At what biaxial strain in the (0001) plane does the effective hole mass of In2SeS (P-6m2) come to 0.14 mₑ, within 0.01 mₑ? Calculations with PBE+D3(BJ) in GPAW answer this. Values exist only at -1.6, -0.8, 0 and +0.8 %, with no intermediate settings.

The search starts at 0 %, with 0.18 mₑ. To learn which way lowers the value, which is too high, a second run at −0.8 % follows, with 0.21 mₑ. A linear estimate places the target at about +1.07 %. The run at the nearest setting, +0.8 %, yields 0.14 mₑ. As this lies within the tolerance, no further runs are needed. The search took three runs.